# Screening crystals with the zinc-blende structure for a specified band gap

Task: search 12 crystals with the zinc-blende structure for a band gap of 4.9 eV within 0.2 eV, running mBJ in VASP 6.6.1 for one candidate at a time. Structures: relaxed with PBE before the calculations reported here.

The mean atomic mass of each candidate is already known:

```
candidate  mean atomic mass (u)
BN                         12.4
SnC                        65.4
ZrC                        51.6
ZnTe                       96.5
AlN                        20.5
BP                         20.9
InP                        72.9
InN                        64.4
CdSe                       95.7
InAs                       94.9
SiC                        20.0
HgTe                      164.1
```

Guide: in earlier results for crystals with the zinc-blende structure, the band gap is mostly smaller where the mean atomic mass is higher.

1. Candidate 1 is ZnTe, which gives 2.3 eV.
2. This is too low, so a crystal with a lower mean atomic mass comes next: BP, with a mean atomic mass of 20.9 u. It gives 2.1 eV.
3. The result for BP moved away from the target, against the rule of thumb, so mean atomic mass is not all that counts. The search goes on. To bring the value up, we choose a lower mean atomic mass. BN has 12.4 u and gives 5.8 eV.
4. Too high, so the next pick has a higher mean atomic mass: AlN, 20.5 u, giving 4.8 eV.

This is the one looked for. It agrees with 4.9 eV within the tolerance.